We have 9 zinc-doped crystals that contain arsenic. We want one whose substitution energy is 0.131 eV, give or take 0.020 eV. The substitution energy comes from SevenNet-0 calculations in SevenNet, one crystal after another.

Each candidate's change in volume per atom has been calculated before. The values are listed below.

\begin{tabular}{lrrr}
\hline
candidate & crystal structure & defect & change in volume (\%) \\
\hline
In2SbAs & R3m & Zn-doped, cell of 28 atoms & -2.2 \\
In7As6P & R3 & Zn-doped, cell of 28 atoms & -1.7 \\
BaSrPd4As4 & C2/m & Zn-doped, cell of 30 atoms & -0.2 \\
InAs & zinc blende & Zn-doped, cell of 32 atoms & -1.6 \\
Ga3InAs4 & P-43m & Zn-doped, cell of 32 atoms & 0.0 \\
Al5GaSb2As4 & Cm & Zn-doped, cell of 24 atoms & 0.2 \\
Ga2InAs2P & P3m1 & Zn-doped, cell of 24 atoms & -2.3 \\
Al2GaInAsP3 & Cm & Zn-doped, cell of 48 atoms & 0.0 \\
AlIn2Sb2As & P3m1 & Zn-doped, cell of 24 atoms & -0.4 \\
\hline
\end{tabular}

Earlier results for zinc-doped crystals that contain arsenic give a useful rule. A larger change in volume per atom mostly comes with a higher substitution energy. So the change in volume per atom guides the choice.

We calculate Zn-doped In7As6P first. It gives -0.148 eV. Below the target. Next candidate: Zn-doped AlIn2Sb2As, with a larger change in volume per atom of -0.4 %. Result: 0.118 eV. This crystal meets the target of 0.131 eV. The search ends after two runs.